**Search among crystals that contain bismuth for a crystal with the wanted mean nearest-neighbour distance**

Which of 11 crystals that contain bismuth has a mean nearest-neighbour distance of 2.083 Å, within 0.040 Å? We calculate the mean nearest-neighbour distance for one candidate at a time with SevenNet-0 in SevenNet.

Below, each candidate appears with its known mean atomic mass.

| candidate | mean atomic mass (u) |
|---|---|
| KLiBi2O6 (R3m) | 56.00 |
| Ag6BiSbSe6 (R3) | 103.70 |
| LiBiI4 (Imma) | 120.59 |
| Gd2AuBi4 (P-4m2) | 192.48 |
| BiFeO3 (R3m) | 62.56 |
| Bi4INO4 (C2/m) | 104.08 |
| Sn2Bi2O7 (Fd-3m) | 69.76 |
| YRuBi (half-Heusler) | 132.99 |
| BiAsO4 (P2_1/c) | 57.98 |
| Bi2TeO2 (I4/mmm) | 115.51 |
| BaPd2Bi2 (P4/mmm) | 153.63 |

For crystals that contain bismuth, earlier results indicate that the mean atomic mass and the mean nearest-neighbour distance mostly rise together. The search therefore picks candidates by their mean atomic mass.

The search begins with BiAsO4. Its mean nearest-neighbour distance comes out at 1.828 Å.

Since the value is too low, the next choice is Sn2Bi2O7, with a higher mean atomic mass of 69.76 u. The calculation returns 2.158 Å.

From a straight line through the two latest points, the target lies at a mean atomic mass of about 67.08 u. Among the rest, BiFeO3 with 62.56 u is closest. It returns 2.011 Å.

No untried candidate has mean atomic mass between 62.56 u and 69.76 u, which is where the results and the search rule place the wanted crystal. The search therefore ends here. The closest value comes from BiFeO3, with 2.011 Å.